The aim is to find the biaxial strain in the (0001) plane for which Ta3Nb3Pb2 (R32) has a mean nearest-neighbour distance of 2.7332 Å, to within 0.0009 Å. Calculations with PET-OMAD-S, carried out in UPET, serve this purpose. Results can be obtained at -1.2, 0, +1.2 and +2.4 %, and at no other settings.

The search begins at 0 %, where the result is 2.7288 Å.

The result so far is too low. The relation that stretching a crystal usually moves its atoms apart determines the side on which the search continues, and the calculation at +1.2 % yields 2.7329 Å. The result is therefore close enough to the target of 2.7332 Å, and the search ends after two runs.